# Finding the pressure at which Al3GaB2N6 (P3m1) reaches a target minimum direct gap

We look for the pressure at which Al3GaB2N6 (P3m1) has a minimum direct gap of 3.57 eV. A difference of 0.02 eV is allowed. The runs use PBEsol in Quantum ESPRESSO 7.5. We can only run the calculation at 0, 4, 8 and 12 GPa. No other settings are available.

We start at 4 GPa. The result is 3.63 eV. Too high. With only one point, the direction is unclear. A run at 12 GPa gives 3.82 eV. By a straight line through the last two runs, the target lies near 1.5 GPa. The nearest setting is 0 GPa. It yields 3.52 eV. So none of the available settings works. The results for the neighbours 0 GPa and 4 GPa enclose 3.57 eV, yet both lie outside the tolerance. The nearer one is 0 GPa, with 3.52 eV. A straight line through both results reaches 3.57 eV near 1.8 GPa.